Which biaxial strain in the (0001) plane gives GaInSbP (P3m1) the wanted mean nearest-neighbour distance

Goal: find the biaxial strain in the (0001) plane at which the mean nearest-neighbour distance of GaInSbP (P3m1) reaches 2.556 Å, within 0.002 Å. Calculations with PET-OMAD-S in UPET are used to answer this. Of all possible settings, only -1.6, -0.8, 0, +0.8 and +1.6 % can be used in a run.

At -0.8 %, the first calculation returns 2.538 Å. With the value too low and the fact that stretching a crystal usually moves its atoms apart, 0 % is the next setting to run. It yields 2.547 Å. Fitting a straight line to the last pair of runs points to about +0.80 %. At +0.8 %, the nearest setting on offer, the result is 2.555 Å. This meets the tolerance. Search finished.